The target is a density of 5.304 g/cm³ for Ge7SnTe3Se5 (Pm), within 0.020 g/cm³, and the setting to be found is the biaxial strain in the (001) plane. All runs use rev-vdW-DF2 in Quantum ESPRESSO. The available settings are limited to 0, +1.5, +3 and +4.5 %, and no runs are possible between or beyond them.

A first run at 0 % gives 5.650 g/cm³.

So far the result is too high. It is known that stretching a crystal usually lowers its density, and this points to +1.5 % as the next setting. That run gives 5.521 g/cm³.

The straight line through the last two points crosses the target at about +4.0 %. Running at +4.5 %, the closest available setting, gives 5.295 g/cm³.

This meets the tolerance, and no further runs are needed.